Screening sheets that contain selenium for a wanted minimum direct gap

Out of 16 sheets that contain selenium, we want the one with a minimum direct gap of 1.61 eV within 0.06 eV. The minimum direct gap comes from LDA calculations in VASP, done candidate by candidate. Earlier calculations give the mean nearest-neighbour distance for each candidate, as listed below.

| candidate | form | mean nearest-neighbour distance (Å) |
|---|---|---|
| ZrHfSeS3 | single layer | 2.53 |
| MoSe2 | parallel, Se over Se | 2.51 |
| ZrHf2Se3S3 | single layer | 2.55 |
| Sb2TeSeS | 3 layers | 2.81 |
| Bi2Se3 | 2 layers | 2.88 |
| NbSeI2 | single layer | 2.55 |
| NbReSe4 | single layer | 2.51 |
| Ba2GeSnSe4 | single layer | 2.82 |
| ZrPtSeS3 | single layer | 2.42 |
| WMo3Se4S4 | single layer | 2.42 |
| As2Se3 | single layer | 2.51 |
| Hf4Se3S5 | single layer | 2.54 |
| ScSbTe2Se | single layer | 2.85 |
| PbSb2Te2Se2 | single layer | 2.92 |
| PbSe | parallel, Pb over Se | 2.77 |
| BiSb3Se6 | single layer | 2.79 |

For sheets that contain selenium, earlier results show a minimum direct gap that is mostly smaller where the mean nearest-neighbour distance is larger. We let this guide which candidate to try. Our first calculation is for ZrHfSeS3: 0.64 eV. Below target, so we go to WMo3Se4S4, whose mean nearest-neighbour distance is smaller at 2.42 Å. Result: 1.69 eV. Too high. The next candidate is MoSe2, with a larger mean nearest-neighbour distance of 2.51 Å, and it gives 1.61 eV. That is close enough to 1.61 eV, and this crystal is the one we were after.